### Screening crystals that contain aluminium by effective electron mass

The search covers 8 crystals that contain aluminium and seeks an effective electron mass of 0.10 mₑ, within 0.01 mₑ. Each step is one SG4 calculation in VASP.

Each candidate's minimum direct gap, as found in earlier calculations, is given in the table.

```
candidate,minimum direct gap (eV)
Al4GaAs3N2 (I-4m2),1.03
AlAgSeS (I2_12_12_1),1.52
Al2SbAs (R3m),0.39
NaAl2AgTe4 (I-4),1.47
LiAl2AgTe4 (I-4),1.82
Al4GaSb2As3 (I-4m2),0.58
AlAgTe2 (P-4m2),0.61
AlAuSeS (I2_12_12_1),0.78
```

The choice uses a trend from earlier results for crystals that contain aluminium: where the minimum direct gap is larger, the effective electron mass is mostly larger.

Starting with Al4GaSb2As3, the calculation gives 0.14 mₑ. Since the value is too high, the next candidate has a smaller minimum direct gap: Al2SbAs, with 0.39 eV. Result: 0.10 mₑ. That is the crystal we were looking for, found after two runs.